# Selecting from crystals of space group P2/m on the basis of band gap

Among 8 crystals of space group P2/m, we seek one with a band gap of 2.233 eV to within 0.030 eV, calculating the band gap with rSCAN in VASP 6.6.1 for one candidate at a time.

Known values of the mean atomic mass for all candidates are summarised as follows.

\begin{tabular}{lr}
\hline
candidate & mean atomic mass (u) \\
\hline
ScAl2InN4 & 33.72 \\
BaCaMg4As4 & 57.43 \\
ScGa2InN4 & 44.41 \\
Y2ScInN4 & 49.20 \\
BaCaMg4Sb4 & 76.17 \\
BaCaMg4Bi4 & 111.05 \\
Ag3Pt & 129.67 \\
BaCaMg4P4 & 39.85 \\
\hline
\end{tabular}

Previous results for crystals of space group P2/m reveal an inverse correlation: those with a higher mean atomic mass mostly exhibit a smaller band gap. This informs the order of evaluation. The first candidate, BaCaMg4Bi4, gives a band gap of 0.838 eV. With the value too low, a lower mean atomic mass is sought, and ScAl2InN4 (33.72 u) is selected. It returns 2.249 eV. The target is reproduced within the tolerance, and this crystal is accordingly selected.